The aim here is to find the biaxial strain in its plane for which WMoTeS3 (single layer) has an effective hole mass of 2.51 mₑ, within 0.08 mₑ, using optB88-vdW calculations in CP2K. Prior to these calculations, the structures were relaxed with r2SCAN. Runs are limited to 0, +0.8, +1.6 and +3.2 %, and no intermediate settings are available.

We begin at 0 %, which gives 3.23 mₑ. At the extreme setting used first, the value was too high. Settings on one side are therefore the only ones left, and +1.6 % was tried next. It gave 2.13 mₑ.

The last two results define a straight line that meets the target at about +1.05 %. At +0.8 %, the nearest setting available, the value is 2.55 mₑ. This agrees with the target of 2.51 mₑ within the tolerance, and the search ends after three runs.